### Finding a crystal with a given formation energy among crystals that contain nitrogen

Among 11 crystals that contain nitrogen, we look for a formation energy of -1.6497 eV/atom with a tolerance of 0.0500 eV/atom. The formation energy of each candidate is calculated with optB86b-vdW in VASP 6.6.1, one at a time.

Before choosing, we collect what is already known. Earlier calculations provide the mean nearest-neighbour distance for each candidate:

```
candidate,structure,mean nearest-neighbour distance (Å)
Ta2WN3,Amm2,2.21
Ta2VN3,R32,2.17
Ti2NbCN2,I4/mmm,2.13
Ti3C2N,I4/mmm,2.13
ScBN2,P-6m2,1.86
Li2SiN2,I4/mmm,1.79
Zr3C2N,I4/mmm,2.32
Hf3C2N,I4/mmm,2.29
AlBN2,P-6m2,1.66
Al2Ga2Sb2PN,P2,2.22
Th2BiN2,I4/mmm,2.61
```

Earlier results for crystals that contain nitrogen show that those with a larger mean nearest-neighbour distance mostly have a lower formation energy. This rule guides the choice of the next candidate.

The first calculation is for Li2SiN2 and gives -0.4754 eV/atom. The value exceeds the target, so a crystal with a larger mean nearest-neighbour distance comes next. For Hf3C2N, with 2.29 Å, the result is -1.4311 eV/atom. Linear estimate: a mean nearest-neighbour distance of about 2.40 Å. Nearest candidate left: Zr3C2N, with 2.32 Å. Result: -1.3612 eV/atom. For Zr3C2N, the value went the wrong way, contrary to the rule of thumb. This shows that the mean nearest-neighbour distance is not the only factor. We continue. To lower the result, we choose a larger mean nearest-neighbour distance. The candidate Th2BiN2 (2.61 Å) gives -1.6362 eV/atom. The result lies within the tolerance around the target, which makes this crystal the answer to the search.